At what strain along [100] under uniaxial stress does the volume per atom of Mn2PBr (Cm) reach 20.09 Å³, within 0.02 Å³? We answer this with PBE calculations in GPAW. Runs are limited to -2, -1, 0, +1 and +2 %, and no intermediate settings are available.

We begin at 0 %, which gives 19.91 Å³.

So far the value is too low. It is known that stretching a crystal usually gives it more volume. The search therefore moves to +2 %, which gives 20.09 Å³.

The result is within the tolerance of the target value, so no further runs are needed.